Goal: a density of states near the Fermi level of 1.02 states/eV per atom for Nb5Co4W (P4/mmm), within 0.01 states/eV per atom, by adjusting the strain along [001] under uniaxial stress. Calculations: r2SCAN, the unnamed code. Runs are possible at -0.75, 0, +0.75 and +1.5 % and at no other settings.

I began with 0 % and got 1.04 states/eV per atom. The result is too high. I made a second run at +1.5 % to find the direction, and it gives 1.11 states/eV per atom. Drawing a straight line through the last two results puts the target near −0.43 %. So next is −0.75 %, giving 1.02 states/eV per atom. The target of 1.02 states/eV per atom is met within the tolerance, and the search stops.